## Matching a required minimum direct gap within a set of crystals of space group I-4m2 that contain selenium

Search over 9 crystals of space group I-4m2 that contain selenium for a minimum direct gap of 0.61 eV, to within 0.06 eV. Calculations: PBEsol in VASP 6.6.1, one crystal at a time. Previously calculated volume per atom per candidate:

| candidate | volume per atom (Å³) |
|---|---|
| Cd5Te4Se | 32.96 |
| Y2TeSe2 | 32.96 |
| LaAlSe3 | 29.06 |
| Zn7Se2S5 | 20.11 |
| BeCd2Te2Se | 27.93 |
| ZnCd2Te2Se | 30.06 |
| MgCd2SeS2 | 25.07 |
| MgHg2SeS2 | 25.52 |
| MgZn2SeS2 | 21.36 |

Past results for crystals of space group I-4m2 that contain selenium: where the volume per atom is larger, the minimum direct gap is mostly smaller. Choosing candidates on that basis.

Started with Zn7Se2S5. Its minimum direct gap comes out at 1.71 eV. The value is too high, so the next pick has a larger volume per atom. BeCd2Te2Se, with 27.93 Å³, gives 0.94 eV. From a linear estimate the target should lie at a volume per atom of about 31.28 Å³. The nearest candidate still untried is ZnCd2Te2Se, at 30.06 Å³, which gives 0.57 eV. Target reached: ZnCd2Te2Se gives 0.57 eV. Done in three runs.